Among 15 crystals that contain antimony, I searched for a band gap of 2.85 eV within 0.10 eV, running LDA in Quantum ESPRESSO 7.5 for one candidate at a time. The structures had been relaxed with PBEsol beforehand.

Known beforehand for each candidate is its mean atomic mass:

| candidate | structure | mean atomic mass (u) |
|---|---|---|
| Al2BSb3 | P3m1 | 72 |
| Li2NbSbO6 | R-3 | 32 |
| In2SbP | R3m | 96 |
| Fe4Sb2TeSe | P-6m2 | 84 |
| CrSbO3 | R3c | 44 |
| Mg2CdCu3Sb4 | P-42m | 84 |
| Ga3SbAs2 | P3m1 | 80 |
| BaSb2O6 | P-31m | 53 |
| FeSbAs | Pmn2_1 | 84 |
| LaSbO3 | R3m | 62 |
| Al4SbAs2P | R3m | 51 |
| AlIn2SbP2 | Imm2 | 73 |
| RuSbS | P2_1/c | 85 |
| CaPbSb4O12 | P-31m | 51 |
| Cu3SbS3 | R3c | 58 |

Among crystals that contain antimony, a higher mean atomic mass has mostly gone with a smaller band gap in earlier results, so the search uses that.

1. Starting with Ga3SbAs2, the band gap comes out as 0.00 eV.
2. The result is too low. CrSbO3, whose mean atomic mass is 44 u and so lower, gives 1.27 eV.
3. Below target, so the next candidate has a lower mean atomic mass: Li2NbSbO6 at 32 u. It gives 2.81 eV.

That is close enough to 2.85 eV to be within the tolerance, so this crystal is the one sought.